Finding the pressure that gives HfTiN2 (P4/mmm) a chosen change in volume per atom

Let's find the pressure at which the change in volume per atom of HfTiN2 (P4/mmm) hits -3.49 %, within 0.10 %. We use UPET 0.3.1 with PET-OMAD-S for each run. The settings we can run are 2.5, 5, 7.5 and 10 GPa, and those are the only ones available to us.

We begin at 2.5 GPa, which gives -0.88 %. Starting at the edge of the available settings gave a value above what we want. Nothing lies past that edge, so the search can only continue inward, with 7.5 GPa. That run gives -2.60 %. Putting a straight line through the last two results puts the target at roughly 10.1 GPa. The closest setting is 10 GPa, and there we get -3.44 %. This is close enough to -3.49 %, and we can stop after three runs.